What we set out to find was the thickness of a film with (11-20) faces that brought the ionisation energy of Li4SeS (R-3m) to 5.252 eV within 0.005 eV, using PBE calculations in ABINIT 10.8.3. Only the settings 4.2, 6.2, 8.3 and 10.4 Å are admissible for the calculations.

We opened with a run at 10.4 Å. It returned 5.280 eV.

That first run, at the outermost setting, gave a value that was too high. Nothing lay past it, so we went the other way to 8.3 Å, and the result was 5.267 eV.

We were moving the right way without getting there yet, so we pushed on to 4.2 Å and got 5.182 eV.

The target lay between the results at 4.2 Å and 8.3 Å, so the next run was at 6.2 Å, between the two. It gave 5.253 eV.

That was within the tolerance, so we stopped there.